# A target density among crystals of space group Pm-3m that contain nitrogen

Using PBEsol in Quantum ESPRESSO 7.5, we calculate the density of 8 crystals of space group Pm-3m that contain nitrogen one at a time until one reaches 8.28 g/cm³, within 0.20 g/cm³.

For each candidate, the mean atomic mass is known in advance, as the following table shows.

| candidate | mean atomic mass (u) |
|---|---|
| V3InN4 | 40 |
| Mg3AsN | 32 |
| Zn3NCl3 | 45 |
| NbIn3N4 | 62 |
| Mg3NCl3 | 28 |
| Mg3SbN | 42 |
| Mg3PN | 24 |
| ZrHf3N4 | 85 |

Since earlier results for crystals of space group Pm-3m that contain nitrogen show that a higher mean atomic mass mostly comes with a higher density, we choose the next candidate with this in mind.

1. We start with ZrHf3N4 and obtain a density of 12.35 g/cm³.
2. Since the result is above the target, we turn to a crystal with a lower mean atomic mass, namely NbIn3N4 (62 u). It gives 8.40 g/cm³.

The search is thus finished after two runs, since this crystal is the one we set out to find.